At what pressure does the density of HfNi2Si2 (I4/mmm) reach 8.84 g/cm³, within 0.02 g/cm³? Calculations with PBE in VASP 6.6.1 answer this. Only 0, 3, 6 and 9 GPa are open to calculation.

The first setting tried is 0 GPa. It yields 8.57 g/cm³. So far the result is too low. We know that pressure raises the density. That points to 6 GPa, which gives 8.85 g/cm³. This is within the tolerance. The search ends.